The task is to find the biaxial strain in the (100) plane at which SiO2 (rutile) has a mean nearest-neighbour distance of 1.747 Å, within 0.001 Å. The calculations are carried out with non-SCC DFTB in DFTB+. Calculations can only be run at the following settings: -1.6, -0.8, 0, +0.8 and +1.6 %.

The first calculation is made at 0 % and gives 1.754 Å. The value so far is too high. Since stretching a crystal usually moves its atoms apart, the next setting should be -1.6 %, which gives 1.740 Å. A straight line through the last two runs reaches the target at about -0.80 %. The nearest available setting is -0.8 %, which gives 1.747 Å. This result is close enough to the target, so no further runs are needed.